From a set of 13 crystals that contain tin, a crystal with an effective electron mass of 0.432 mₑ, allowing a deviation of 0.020 mₑ, is to be found. Each candidate is calculated individually in VASP at the PBE level. For each candidate, the band gap obtained in earlier calculations is shown below.

\begin{tabular}{lrr}
\hline
candidate & structure & band gap (eV) \\
\hline
Zn4Ge3SnO12 & Cm & 2.0 \\
ZnIn2SnO6 & R-3 & 1.0 \\
Mg2SiSnAs4 & C2 & 0.8 \\
Mg2HfSnO6 & I4/m & 2.1 \\
CsKSnH6O6 & R3 & 3.4 \\
LaTiAlSnO6 & F-43m & 2.0 \\
Cs2SnPbI6 & P4/mmm & 0.9 \\
Na4SnO4 & P-1 & 2.1 \\
BaSrZrSnO6 & Pmmm & 3.1 \\
Si7Sn & I-42m & 0.5 \\
BaSr2TiSn2O9 & P-3m1 & 2.5 \\
Si14GeSn & P-42m & 0.3 \\
SnSiO4 & Imm2 & 2.6 \\
\hline
\end{tabular}

In earlier results for crystals that contain tin, the effective electron mass is mostly larger when the band gap is larger. The selection of candidates is based on this.

For Zn4Ge3SnO12, the first candidate, the calculated effective electron mass is 0.316 mₑ. This result is below the target, so a crystal with a larger band gap is taken next: BaSr2TiSn2O9, whose band gap is 2.5 eV. It gives 0.359 mₑ. A linear estimate from the last two results places the target near a band gap of 3.3 eV. The closest remaining candidate is CsKSnH6O6, at 3.4 eV, which yields 0.436 mₑ. With this result inside the tolerance, the crystal is identified as the one sought, after three runs.